The search concerned NdTaZnPbO6 (F-43m): at which pressure would its change in volume per atom be -7.477 %, within 0.300 %? It was carried out with MACE-MPA-0 in MACE. No settings other than 5, 10, 15 and 20 GPa could be used for the runs.

The value obtained in the first run, at 5 GPa, was -2.941 %. The first run used the extreme setting at one end of the available range, and its value was already too high. Only settings on one side of it could therefore bring the value down, and the next run used 10 GPa, which gave -5.449 %. A linear estimate from the last two runs placed the target near 14.0 GPa. The run was made at the nearest available setting, 15 GPa, and gave -7.618 %. With -7.618 % at 15 GPa, the target was met, and no further runs were needed. The search had taken three runs.